Take Na3LiBr4 (P-43m). We change its share of Br replaced by Cl until the lattice parameter a is 6.401 Å, within 0.020 Å. The calculations are PBE, done in VASP. There are runs at 0, 25, 50, 75 and 100 %. Those are the only settings we can use.

The first run is at 50 %. It gives 6.246 Å. Too low. With only one point, the direction is unclear. A second run at 0 % gives 6.437 Å. The target lies between the results at 0 % and 50 %. So we try 25 %, which is in between. It gives 6.340 Å. We have bracketed 6.401 Å between 0 % and 25 %. There is no setting between these two. Neither result is close enough. The best we have is 0 %, at 6.437 Å. Interpolating linearly, the target would sit at about 9 %.